**The elastic constant C13 of crystals that contain indium: a search for a given value**

The question was which of 8 crystals that contain indium had an elastic constant C13 of 123.42 GPa, within 3.00 GPa. The elastic constant C13 was calculated for one candidate at a time with r2SCAN in VASP.

The table below lists the volume per atom of the candidates, as obtained in earlier calculations.

```
candidate   structure  volume per atom (Å³)
GaInBi2         P-4m2                35.263
GaInAs2           R3m                25.630
CuInS2          P-4m2                21.210
In2AsN          P-4m2                21.351
GaInN2           P3m1                13.508
Sc3InN4        P4/mmm                11.796
In2CdSiAs4      I-42m                26.189
In4Sb3P         P-4m2                32.659
```

In selecting candidates, I relied on the trend found earlier for crystals that contain indium: those with a larger volume per atom mostly showed a lower elastic constant C13.

The search began with CuInS2, which gave 61.85 GPa. To bring the value up, the search moved to a smaller volume per atom: Sc3InN4, with 11.796 Å³, gave 123.19 GPa. It was thus the crystal the search had aimed at, and no further candidates were examined.